Calculations with PBEsol in Quantum ESPRESSO serve to establish the strain along [010] under uniaxial stress at which TiNbSi2Ge2 (F222) attains a volume per atom of 14.763 Å³, within 0.020 Å³. The available runs are restricted to the settings -2, -1, 0, +1 and +2 %.

Starting at -2 %, the calculation returns 14.642 Å³. The last value was too low. Because stretching a crystal usually gives it more volume, the search continued at 0 %, where the value is 14.883 Å³. Drawing a straight line through the two most recent results gives about -1.0 % for the target. The run at -1 %, the nearest available setting, gives 14.761 Å³. This meets the target within the tolerance, and the search is concluded.